The task is to find the strain along [100] under uniaxial stress that gives Fe3Co2Ni (Cmmm) a volume per atom of 10.861 Å³ within 0.007 Å³. Each run is a PBEsol calculation in VASP. Calculations can only be done at -3, -1.5, 0, +1.5 and +3 %.

I started at 0 %, which gives 10.938 Å³. So far the value is too high. The next setting follows from the fact that stretching a crystal usually gives it more volume, which points to -1.5 %. Its result is 10.900 Å³. The straight line through the two most recent points crosses the target at about -3.0 %. Running at -3 %, the nearest option, gives 10.861 Å³. The value is acceptably close to 10.861 Å³, so no further runs are needed.